This search aims to find which of 9 films with (100) faces that contain arsenic reaches an ionisation energy of 5.35 eV, to within 0.03 eV. The calculations use LDA in VASP, one crystal after another. Previous calculations supply the starting point here, namely the mean nearest-neighbour distance of each candidate:

| candidate | crystal structure | film | mean nearest-neighbour distance (Å) |
|---|---|---|---|
| Al3As2P(100) | I-4m2 | 5.9 Å | 2.39 |
| Al2InSb2As(100) | I-4m2 | 8.6 Å | 2.57 |
| In3AsP2(100) | Imm2 | 6.3 Å | 2.53 |
| Al2InAs3(100) | I-4m2 | 8.2 Å | 2.46 |
| GaIn2As3(100) | I-4m2 | 6.2 Å | 2.53 |
| Ga3SbAsP(100) | Imm2 | 8.1 Å | 2.41 |
| In5SbAs2P2(100) | I-4m2 | 8.6 Å | 2.57 |
| B3SbAs2(100) | Imm2 | 6.9 Å | 2.05 |
| Al3AsP2(100) | Imm2 | 5.8 Å | 2.35 |

Past results for films with (100) faces that contain arsenic suggest that a larger mean nearest-neighbour distance mostly comes with a lower ionisation energy. The search leans on that tendency when picking candidates.

The search starts with Al3AsP2(100), which gives 5.67 eV. The value lies above the target. A larger mean nearest-neighbour distance is needed, and In3AsP2(100), with 2.53 Å, gives 5.27 eV. Following a straight line through the last two points leads to a mean nearest-neighbour distance of about 2.49 Å. The best match left is Al2InAs3(100), with 2.46 Å, and the calculation returns 5.34 eV. This is within the tolerance of the target value, so this crystal is the answer.